### Finding the biaxial strain in the (001) plane that gives CoNi7 (Fm-3m) a chosen density

Using MACE-MPA-0 in MACE, we look for the biaxial strain in the (001) plane that gives CoNi7 (Fm-3m) a density of 8.989 g/cm³, within 0.006 g/cm³. Only a discrete set of settings can be examined here, namely -1.5, -1, -0.5 and 0 %.

We begin at 0 % and obtain 8.917 g/cm³.

It helps here to recall that stretching a crystal usually lowers its density. The value obtained so far is too low, so the next run uses −1 %, on the side this indicates, and yields 8.993 g/cm³.

This is close enough to the target, and no further run is needed.

Exactly 8.989 g/cm³ would lie, by interpolation between the runs, at about −0.947 %.